Using SIESTA 5.4.2 with PBE, we determine the pressure at which the band gap of Sc2SeO2 (I4/mmm) comes to 1.32 eV, allowing a tolerance of 0.01 eV. Runs are limited to 0, 5, 10 and 15 GPa, and no intermediate settings are available.

The first run, at 0 GPa, gives 1.18 eV.
At the extreme setting used first, the value was too low. Settings on one side are therefore the only ones left, and 5 GPa was tried next. It gave 1.24 eV.
A linear estimate from the last two results places the target near 11.7 GPa. We therefore run at 10 GPa, the closest available setting, and obtain 1.29 eV.
Drawing a straight line through the two most recent points gives about 13.0 GPa for the target. The closest setting we can use is 15 GPa, and it yields 1.34 eV.
None of the available settings gives a result within the tolerance of the target value. The target, 1.32 eV, lies between the results for 10 GPa and 15 GPa, which are adjacent settings. The closest result is 1.34 eV, for 15 GPa, and a straight line between the two results meets the target at about 13.0 GPa.